Which of 11 crystals that contain gallium has a mean nearest-neighbour distance of 2.4122 Å, within 0.0300 Å? To answer this, the mean nearest-neighbour distance is calculated for one candidate at a time with SevenNet-l3i5 in SevenNet. Each candidate's mean atomic mass, known beforehand, is given in the following table.

```
candidate   structure  mean atomic mass (u)
ScAlGa2O6          R3                    31
Sc3GaN4         P-43m                    33
GaInSb2          C222                   107
CaGa2        P6_3/mmc                    60
AlGa3As2P2      P-4m2                    56
Y6AlGaN8         C2/m                    46
Zr2Ga          I4/mcm                    84
Ga3InN4          C2/m                    48
GaIn3O6            R3                    51
Mg2ScGa3O8       R-3m                    31
GaAlP2          P-4m2                    40
```

Among crystals that contain gallium, a higher mean atomic mass has mostly gone with a larger mean nearest-neighbour distance in earlier results. The choice of candidate follows this.

The search starts with Ga3InN4, whose mean nearest-neighbour distance is found to be 2.0791 Å. The value is below the target. Moving to a higher mean atomic mass, the search turns to CaGa2 (60 u), which gives 2.8009 Å. According to a linear estimate from the last two results, the target corresponds to a mean atomic mass of about 54 u. The nearest remaining candidate is AlGa3As2P2, at 56 u, which yields 2.4211 Å. The result matches the target of 2.4122 Å within the tolerance, so this is the crystal that was looked for.